Consider SiGeO4 (P2_1). Calculations with PBE in Quantum ESPRESSO 7.5 are used to find the biaxial strain in the (001) plane at which its minimum direct gap equals 4.325 eV, to within 0.003 eV. Runs are available only at -3, -1.5, 0, +1.5 and +3 %, and no intermediate settings may be used.

A first calculation at +3 % yields 4.250 eV.

With the first setting taken from one end of the range, the value it gives is too low, and so the search can only continue in one direction. Moving on to 0 %, we obtain 4.317 eV.

The last step went the right way but not far enough, so we continue further to -1.5 %. This gives 4.331 eV.

The settings -1.5 % and 0 % are neighbours among those available, and the target of 4.325 eV lies between their results, yet neither result falls within the tolerance. The closer of the two is -1.5 %, with 4.331 eV. A straight line drawn between the two results would reach the target at about -0.9 %.